At which biaxial strain in the (001) plane does the effective hole mass of BaTi2O5 (C2/m) reach 3.1 mₑ, to within 0.1 mₑ? Calculations with PBE in VASP answer this. The choice is restricted to -1.5, 0, +1.5 and +3 %.

The first run, at 0 %, gives 3.7 mₑ.

The value is above the target. With only one run the direction is unclear, so +3 % is tried next, giving 2.7 mₑ.

Drawing a straight line through the last two results puts the target near +1.8 %. At +1.5 %, the nearest available, the value is 3.1 mₑ.

The result is within the tolerance. The search is complete after three runs.

For reference, the runs above in the order they were made.

\begin{tabular}{lr}
\hline
strain (\%) & hole mass (mₑ) \\
\hline
0 & 3.7 \\
3 & 2.7 \\
1.5 & 3.1 \\
\hline
\end{tabular}